Finding the biaxial strain in the (001) plane that gives TaAl5CuMo (P4/mmm) a target density

We look for the biaxial strain in the (001) plane at which TaAl5CuMo (P4/mmm) has a density of 6.63 g/cm³, within 0.02 g/cm³, and run PBEsol calculations in VASP 6.6.1 to find it. A run is possible at -3, -2, -1 and 0 %, and at no setting in between or beyond.

The first run, at -1 %, gives 6.72 g/cm³. The value so far is too high. Since stretching a crystal usually lowers its density, the search moves to 0 %, which gives 6.62 g/cm³. This value falls within the tolerance of the target, so the search ends here after two runs.